# How to set the biaxial strain in the (0001) plane so that Si3Ge3N8 (R3) reaches a chosen volume per atom

We want the biaxial strain in the (0001) plane at which Si3Ge3N8 (R3) has a volume per atom of 9.90 Å³, give or take 0.03 Å³. The runs below use PET-OMAD-S in UPET. Only the following settings are available for the runs: -3.6, -2.4, -1.2 and 0 %.

The run at 0 % is the starting point, and it yields 10.44 Å³. At this point the result is too high. The physics helps here: stretching a crystal usually gives it more volume. So -1.2 % is the sensible next step, and it returns 10.26 Å³. From the last two results, a straight line hits the target at roughly -3.6 %. The nearest setting, -3.6 %, gives 9.91 Å³. That meets the target within the tolerance, and the search ends here.

To keep things easy to follow, all runs are collected below in the order they were done.

```
strain (%)  volume per atom (Å³)
0                          10.44
-1.2                       10.26
-3.6                        9.91
```